**Screening crystals of three elements for a target bulk modulus**

Goal: a bulk modulus of 117 GPa, within 8 GPa, among 9 crystals of three elements. Candidates are run singly with PBEsol in the unnamed plane-wave code. The table lists the mean nearest-neighbour distance of every candidate, taken from earlier calculations.

```
candidate  structure  mean nearest-neighbour distance (Å)
WSi3O8          Immm                                 1.80
ScInO3           R-3                                 2.07
MgCr2O4     I4_1/amd                                 1.97
CuAu2Sn3       P-3m1                                 2.70
Co2AgW        P4/mmm                                 2.57
ZrHfN2        P4/nmm                                 2.24
YAgSn          P-62m                                 2.91
NaZnGe        P4/nmm                                 2.73
Al4CuPt         R-3m                                 2.49
```

Earlier results for crystals of three elements mostly pair a larger mean nearest-neighbour distance with a lower bulk modulus. The next candidate is chosen on that basis.

First run: WSi3O8, giving 283 GPa. The value is too high. Al4CuPt, whose mean nearest-neighbour distance is larger at 2.49 Å, gives 119 GPa. That meets the target within the tolerance. This crystal is the one sought, and the search ends here.